### The volume per atom of WO3 (P4/nmm) as a function of biaxial strain in the (001) plane, with a search for a target value

For WO3 (P4/nmm), I want the biaxial strain in the (001) plane that puts the volume per atom at 13.78 Å³, within 0.01 Å³. The runs use r2SCAN in VASP 6.6.1. Only the settings -3, -2, -1 and 0 % can be calculated here.

I start at 0 %, which gives 14.01 Å³.

The value so far is too high. Since stretching a crystal usually gives it more volume, I moved to -2 %, which gave 13.78 Å³. With 13.78 Å³ at -2 %, the search ends after two runs.